The question is at which strain along [100] under uniaxial stress the density of Ga2In3Sb5 (Cm) reaches 5.718 g/cm³, within 0.007 g/cm³. I answered it with PET-MAD-S 1.6+D3(BJ) calculations in UPET 0.3.1. Runs are possible only at -2.4, -1.2, 0, +1.2 and +2.4 %.

Run one, at +1.2 %: 5.647 g/cm³. The value so far is too low. Since stretching a crystal usually lowers its density, the next run was -1.2 %, which gave 5.722 g/cm³. So the setting is -1.2 %: it gives 5.722 g/cm³, close enough to 5.718 g/cm³.